### GaCuSe2 (I-42d): biaxial strain in the (100) plane required for a target volume per atom

Question: at which biaxial strain in the (100) plane does the volume per atom of GaCuSe2 (I-42d) reach 21.92 Å³, within 0.01 Å³? Answered by calculations with HISS in the unnamed code. Settings that can be run are limited to -0.5, 0, +0.5 and +1 %.

First run at −0.5 %: 21.73 Å³. Value too low at this point. Because stretching a crystal usually gives it more volume, the correction points toward +0.5 %. Run at +0.5 %: 21.92 Å³. The target was 21.92 Å³, and this result is within tolerance. Done.